# Finding the pressure that gives V2GeO (Cmmm) a chosen lattice parameter c

The aim is to find the pressure at which V2GeO (Cmmm) has a lattice parameter c of 2.562 Å, within 0.003 Å. The runs were made with PBEsol in VASP 6.6.1. Only the settings 0, 4, 8, 12 and 16 GPa are available for runs.

A first run is made at 16 GPa. It gives 2.554 Å. It is known that pressure usually shortens the lattice parameters. As the value obtained so far is too low, the search moves to 8 GPa, and the result there is 2.581 Å. The last two results, joined by a straight line, reach the target at about 13.6 GPa. A run at 12 GPa, the nearest setting, gives 2.567 Å. Between 12 GPa and 16 GPa, two neighbouring settings, the result passes the target of 2.562 Å, yet neither run lands within the tolerance. The best available setting is 12 GPa, which gives 2.567 Å. Joining the two results with a straight line suggests about 13.5 GPa.